I looked for a crystal among 9 crystals of three elements whose minimum direct gap is 2.482 eV to within 0.060 eV, computing one at a time with SCAN in VASP. Relaxation was done separately, with r2SCAN. The table gives the mean atomic mass, known beforehand for all candidates.

```
candidate	structure	mean atomic mass (u)
TaAlO4	Cmc2_1	45.3
ScAl5N6	P-4m2	22.0
Ge3Sn9O16	C222	55.1
TaSbO5	I4mm	54.7
AlBO3	R-3c	17.2
Mg3Te2Se	P3m1	67.8
K3TaO8	I-42m	35.5
NaLaTe2	R-3m	104.3
ZrHf3O8	Cmmm	62.9
```

Earlier results for crystals of three elements show that a higher mean atomic mass mostly goes with a smaller minimum direct gap, which guides the choice here.

ZrHf3O8 goes first and gives a minimum direct gap of 3.942 eV. Since the value is too high, the next candidate is NaLaTe2, whose mean atomic mass is higher (104.3 u). Result: 2.507 eV. It matches 2.482 eV, which ends the search after two runs.